Selecting from crystals of space group P3m1 that contain selenium a crystal of given Debye temperature

This section follows a search among 10 crystals of space group P3m1 that contain selenium for a Debye temperature of 203.8 K, within 2.0 K, in which the candidates are calculated one at a time with PBE in GPAW.

The mean nearest-neighbour distance of each candidate is already known from earlier calculations and is listed in the following table.

| candidate | mean nearest-neighbour distance (Å) |
|---|---|
| MgCd2Te2Se | 2.7280 |
| Mg3TeSeS | 2.5810 |
| ZnCd2Se3 | 2.5772 |
| Ge2SnTeSe2 | 2.8021 |
| ZnCd2SeS2 | 2.5064 |
| ZnCd2Te2Se | 2.6659 |
| Zn2CdTeSe2 | 2.5608 |
| CdHgSeS | 2.6043 |
| Hg3TeSeS | 2.7008 |
| MgCd3Te2Se2 | 2.7275 |

Earlier results for crystals of space group P3m1 that contain selenium show that those with a larger mean nearest-neighbour distance mostly have a lower Debye temperature. This guides the choice among the candidates. Taking Hg3TeSeS as the first candidate, we obtain a Debye temperature of 141.6 K. To raise the result, a crystal with a smaller mean nearest-neighbour distance is chosen, namely ZnCd2SeS2 at 2.5064 Å, and it yields 227.7 K. A straight line through the last two results puts the target at a mean nearest-neighbour distance of about 2.5604 Å. Of the candidates left, Zn2CdTeSe2 comes nearest, with 2.5608 Å, and it gives 217.1 K. A linear estimate through the last two points gives a mean nearest-neighbour distance of about 2.6291 Å for the target. The remaining candidate closest to this is CdHgSeS, with 2.6043 Å, and the calculation gives 169.6 K. Taking the last two results as lying on a straight line, one expects the target near a mean nearest-neighbour distance of 2.5730 Å. We therefore calculate ZnCd2Se3, whose mean nearest-neighbour distance of 2.5772 Å is the closest left, and obtain 202.6 K. This is the crystal that was sought, and the search ends here.